Using vdW-DF-cx+U in VASP, we calculate the band gap of candidates from a set of 10 crystals of three elements, one at a time, until one lies within 0.10 eV of 7.05 eV. We did not relax the structures with the same method. They had already been relaxed with PBE.

We already know the mean atomic mass of all candidates. Here it is:

\begin{tabular}{lrr}
\hline
candidate & structure & mean atomic mass (u) \\
\hline
Mg6Se5S & Cm & 48 \\
KMgF3 & cubic perovskite & 24 \\
Cd6Se5S & Cm & 92 \\
Zn6Se5S & Cm & 68 \\
SmSbTe & P4/nmm & 133 \\
Hg6Se5S & Cm & 136 \\
ZrTi3O8 & Cm & 30 \\
LaSbTe & P4/nmm & 129 \\
PrSbTe & P4/nmm & 130 \\
Pb6Se5S & Cm & 139 \\
\hline
\end{tabular}

For crystals of three elements, earlier results suggest that the mean atomic mass and the band gap move in opposite directions: a higher mean atomic mass mostly means a smaller band gap. The choice of candidate follows this rule.

1. First we calculate LaSbTe and get 0.00 eV.
2. That is too low, so we move to a crystal with a lower mean atomic mass: KMgF3, at 24 u. It gives 7.10 eV.

This crystal meets the target of 7.05 eV within the tolerance, so we stop after two runs.